This section follows a search for the pressure that gives WSi2 (I4/mmm) a c-axis product of resistivity and mean free path of 43.21 ×10⁻¹⁶ Ω m², within 0.10 ×10⁻¹⁶ Ω m², the c-axis product of resistivity and mean free path being calculated with r2SCAN in the unnamed code. At our disposal are runs at the settings 0, 2, 4 and 6 GPa and at no others, and it is within this set that the answer has to be found.

A first calculation at 6 GPa yields 42.49 ×10⁻¹⁶ Ω m².
The search began at an end of the available settings, where the result proved too low. With every remaining option on the opposite side, the natural next step was 4 GPa, and it produced 43.19 ×10⁻¹⁶ Ω m².
The result falls within the tolerance of the target, and the search is complete after two runs.